Finding the share of Ni replaced by Co that gives Fe2Ni3 (Immm) the wanted volume per atom

At which share of Ni replaced by Co does the volume per atom of Fe2Ni3 (Immm) come to 11.21 Å³, within 0.01 Å³? We answer this with calculations using EAM in LAMMPS 22 Jul 2025. The settings available for the runs were 0, 33.3, 66.7 and 100 %, and no others.

Starting with 33.3 %, we get 11.25 Å³. Since the value is too high and one run leaves the direction open, we add a run at 100 %, giving 11.30 Å³. The last change took us further from the target, so 0 %, on the other side, comes next. It gives 11.21 Å³. That meets the target: at 0 % the value is 11.21 Å³, after three runs in total.